The task is to find, among 15 crystals that contain barium, one with a formation energy of -2.178 eV/atom ± 0.100 eV/atom. The candidates are calculated one after another with PBEsol in GPAW 26.7.0. Earlier calculations have already determined the volume per atom of each candidate. These values are listed here.

| candidate | volume per atom (Å³) |
|---|---|
| BaCu2O2 (I4/mmm) | 13.393 |
| BaRh2B2 (I4/mmm) | 17.119 |
| Ba3Nb4Pb3S16 (C2/m) | 27.218 |
| Ba2HfGeO6 (P4/mmm) | 13.305 |
| BaHfAs2O8 (P-3m1) | 16.333 |
| BaCaZrHfO6 (I-4) | 13.668 |
| Ba2TiTaO6 (Fm-3m) | 13.155 |
| BaSeO3 (P2_1/m) | 17.193 |
| BaZrO3 (cubic perovskite) | 14.602 |
| BaSrHfTiO6 (Pmmm) | 13.218 |
| BaSrTiSnO6 (P4mm) | 12.963 |
| BaMoSe4 (I4_1/a) | 30.890 |
| Ba2TiNbO6 (P4/mmm) | 13.098 |
| BaSrScTaO6 (F-43m) | 13.501 |
| BaAg2As2 (I4/mmm) | 22.651 |

Among crystals that contain barium, earlier results show a common trend: the larger the volume per atom, the higher the formation energy, in most cases. This trend directs the search.

1. The search begins with Ba2TiTaO6, and the result is -3.120 eV/atom.
2. Since the value falls short of the target, we turn to a crystal with a larger volume per atom, BaSeO3 (17.193 Å³). Its result is -1.947 eV/atom.
3. From a linear estimate, the target corresponds to a volume per atom of roughly 16.398 Å³. We therefore calculate BaHfAs2O8, whose volume per atom of 16.333 Å³ is nearest to this, and obtain -2.185 eV/atom.

This matches the target of -2.178 eV/atom within the tolerance. The crystal sought has been found.